## Reaching a target change in volume per atom in NaLiNbO2 (P3m1) by varying the pressure

This study searches for the pressure that brings the change in volume per atom of NaLiNbO2 (P3m1) to -3.83 %, to within 0.40 %, using PBE calculations in VASP. Only the settings 2.5, 5, 7.5 and 10 GPa were available for the runs.

Starting from 10 GPa, the first result is -12.04 %.
The opening run sat at one end of the available settings, and the value it produced was too low. The remaining candidates all lie on one side, so 5 GPa comes next. Its result is -7.10 %.
A linear estimate from the last two results places the target near 1.7 GPa, so the next run is at 2.5 GPa, the closest available setting. It yields -3.99 %.
The value is close enough to the target, and the search ends after three runs.